# Computational screening of crystals with the rock-salt structure by electron–phonon coupling constant

We seek, among 8 crystals with the rock-salt structure, a crystal whose electron–phonon coupling constant equals 0.88 to within 0.03. Each candidate is computed in turn with PBEsol in the unnamed plane-wave code.

From earlier calculations, the Fermi velocity of every candidate is already known and is given in the following table.

```
candidate,mean Fermi velocity (×10⁵ m/s)
InP,7.48
HfC,5.98
ZrC,5.58
ZrN,10.38
LaTe,6.36
InSe,8.72
TiC,5.57
NbC,8.19
```

The choice of candidates relies on a trend from earlier results for crystals with the rock-salt structure: a higher Fermi velocity mostly goes with a larger electron–phonon coupling constant. The first candidate, ZrC, gives an electron–phonon coupling constant of 0.17. A higher Fermi velocity is needed, and InSe (8.72 ×10⁵ m/s) is calculated next, returning 1.24. A straight line through the last two results puts the target at a Fermi velocity of about 7.66 ×10⁵ m/s. Closest among those left is InP (7.48 ×10⁵ m/s), which gives 0.87. This crystal is the one sought, and the search ends after three runs.